## Picking out a crystal of wanted maximum zone-centre phonon frequency without LO shift from crystals of two elements

Which of 12 crystals of two elements has a maximum zone-centre phonon frequency without LO shift of 274.0 cm⁻¹, within 10.0 cm⁻¹? We calculate the maximum zone-centre phonon frequency without LO shift one candidate at a time with SevenNet-l3i5 in SevenNet. Earlier calculations give the mean nearest-neighbour distance of each candidate, listed below.

| candidate | structure | mean nearest-neighbour distance (Å) |
|---|---|---|
| Cu3Ru2 | R-3m | 2.586 |
| SnC | rock salt | 2.394 |
| SiGe3 | P-4m2 | 2.441 |
| CrN | WC type | 2.021 |
| NiW2 | fluorite | 2.499 |
| Si3N4 | P31c | 1.739 |
| CdS | rock salt | 2.753 |
| CaF2 | fluorite | 2.387 |
| Ni7Ru | Im-3m | 2.440 |
| Fe7Ni | Fm-3m | 2.542 |
| ScC | rock salt | 2.341 |
| RuO2 | rutile | 1.965 |

The choice is guided by earlier results for crystals of two elements: where the mean nearest-neighbour distance is larger, the maximum zone-centre phonon frequency without LO shift is mostly lower.

A first run on ScC yields 448.2 cm⁻¹. Too high. Moving to a larger mean nearest-neighbour distance, we try Fe7Ni (2.542 Å) and get 276.0 cm⁻¹. This crystal is the one sought, so the search ends after two runs.